For WMo3Se2S6 (Cm), the pressure is varied until the volume per atom comes to 17.03 Å³ within 0.08 Å³, with each run calculated by r2SCAN+D3(BJ) in VASP. For now, the runs are limited to the settings 0, 1.5, 3 and 6 GPa.

The search begins at 0 GPa, which gives 18.55 Å³. At present the value is too high. Physics tells us that pressure lowers the volume per atom, so 1.5 GPa comes next. Its result is 18.02 Å³. The linear estimate through the last two points is about 4.3 GPa. At 3 GPa, the nearest setting available, the result is 17.61 Å³. Following a linear estimate from the last two results, the target lies near 5.1 GPa, so the next run is at 6 GPa. It gives 17.00 Å³. That is close enough to 17.03 Å³, and the search stops after four runs.